The task is to identify, from 10 crystals that contain indium, a crystal whose minimum direct gap equals 1.275 eV within 0.090 eV. I proceed candidate by candidate, calculating the minimum direct gap with vdW-DF-cx in SIESTA 5.4.2. I did not relax the structures with the method used for the properties but beforehand, with r2SCAN.

To guide the search, I use the mean atomic mass, which is known for all candidates and given below.

| candidate | structure | mean atomic mass (u) |
|---|---|---|
| Al2GaIn2N5 | I-4m2 | 42.3 |
| Al5InN6 | Cm | 27.8 |
| Al3InN4 | Cm | 31.5 |
| ScInC3N6 | Cm | 25.4 |
| CsInMoS4 | F-43m | 67.4 |
| YAl2In2N5 | I-4m2 | 44.3 |
| InP | wurtzite | 72.9 |
| Al2In2BN5 | I-4m2 | 36.4 |
| Al2GaInSbAs3 | P1 | 73.1 |
| Al2GaInO6 | R3 | 33.5 |

My choice is guided by earlier results for crystals that contain indium, in which those with a higher mean atomic mass mostly show a smaller minimum direct gap.

A first calculation, for Al2GaInO6, gives 3.442 eV.

Since the value exceeds the target, the next candidate should have a higher mean atomic mass. I chose Al2GaInSbAs3 (73.1 u) and obtained 0.448 eV.

From the last two results, a linear estimate gives a mean atomic mass of about 62.2 u for the target. The candidate left with the closest mean atomic mass is CsInMoS4 (67.4 u), and it gives 1.304 eV.

This is the crystal I was looking for, so the search ends here, after three runs.